The task is to find the strain along [0001] under uniaxial stress that gives ScInN2 (P-3m1) a minimum direct gap of 1.06 eV within 0.01 eV. Each run is a PBEsol calculation in FLEUR. Before these calculations, the structures had been relaxed with PBE. Only -2.4, -1.2, 0, +1.2 and +2.4 % are available as settings for the runs.

The first run is at +1.2 % and gives 1.04 eV. The result lies below the target, so a second point is needed to find the direction. At +2.4 % the value is 0.93 eV. That moved away from the target, so I switched to 0 %, on the opposite side, which gives 1.09 eV. Neither 0 % nor +1.2 % gets within the tolerance of the target value 1.06 eV, although the target lies between their results and no setting lies between them. +1.2 % is nearer, at 1.04 eV. Linear interpolation between the two gives about +0.7 %.